## On the share of Ge replaced by Si required for a given formation energy of Li9Ge4 (P6_3/mmc)

The aim is to find the share of Ge replaced by Si at which the formation energy of Li9Ge4 (P6_3/mmc) equals -0.2879 eV/atom, within a tolerance of 0.0050 eV/atom. The calculations use PET-OMat-S in UPET 0.3.1. The set of settings at which calculations were possible is limited to 0, 37.5, 62.5, 87.5 and 100 %.

The search begins at 37.5 %, where the value obtained is -0.3119 eV/atom. This value is too low. Since a single run does not indicate in which direction to proceed, a second calculation is made at 87.5 %, which yields -0.2599 eV/atom. A straight line through the preceding two runs meets the target at approximately 61 %. Since 62.5 % is the nearest setting available, the calculation is made there, giving -0.2858 eV/atom. The target is thus reached within the tolerance, and the search ends here.